This section locates, by r2SCAN calculations in VASP, the pressure for which the lattice parameter c of SrZrSe3 (P6_3/mmc) equals 6.330 Å within 0.005 Å. Calculations are available only at 0, 0.5, 1, 1.5 and 2 GPa.

The calculation at 0 GPa, the starting point, gives 6.408 Å.

The value so far is too high. Since pressure usually shortens the lattice parameters, the next run used 1 GPa, which gave 6.356 Å.

From the last two runs, a linear estimate puts the target at about 1.50 GPa. The closest available setting is 1.5 GPa, which gives 6.332 Å.

The target of 6.330 Å is thus met within the tolerance, and the search stops here.